The biaxial strain in the (0001) plane is varied until the density of GaIn3Te2Se2 (P3m1) comes to 5.470 g/cm³, within 0.005 g/cm³. The runs use PBE+D3(BJ) in VASP. The search is limited to the settings 0, +0.5, +1 and +1.5 %, since runs are possible there and nowhere else.

Starting at 0 %, the calculation gives 5.561 g/cm³. The current result is too high, and stretching a crystal usually lowers its density. The search therefore continues with +1 %, which gives 5.500 g/cm³. A straight line through the last two runs reaches the target at about +1.49 %. The nearest available setting is +1.5 %, which gives 5.470 g/cm³. This is within the tolerance. The search is complete.